**Identification of a crystal with a given maximum zone-centre phonon frequency without LO shift among crystals of space group R3m**

Among 13 crystals of space group R3m, one is sought whose maximum zone-centre phonon frequency without LO shift equals 592 cm⁻¹ to within 20 cm⁻¹. Candidates are calculated in turn with SevenNet-l3i5, using SevenNet 0.13.0. Listed below is the bulk modulus of each candidate, as found in earlier calculations.

```
candidate   bulk modulus (GPa)
Al2Cu2Rh                147.92
ZnAl2Ga2Pt               86.42
AlInBiAs                 40.67
MgHfZn3O6               134.78
Hg7SeS6                  48.06
BaSrIN                   36.09
V4SeS7                   33.63
GeSnTeSe                 33.53
Zr2Hf3NO4               267.55
MgRuN2                  140.81
Hf7NbC4                 137.18
Al4Sb2AsP                56.70
AlBAs2                   72.56
```

Within crystals of space group R3m, earlier calculations show that a higher maximum zone-centre phonon frequency without LO shift mostly accompanies a higher bulk modulus. Candidates are chosen with this in mind.

For GeSnTeSe, the first candidate, the calculation yields 163 cm⁻¹.

A higher bulk modulus is called for, as the last value was too low. For MgRuN2, with a bulk modulus of 140.81 GPa, the calculation gives 587 cm⁻¹.

This crystal therefore meets the requirement, and the search ends.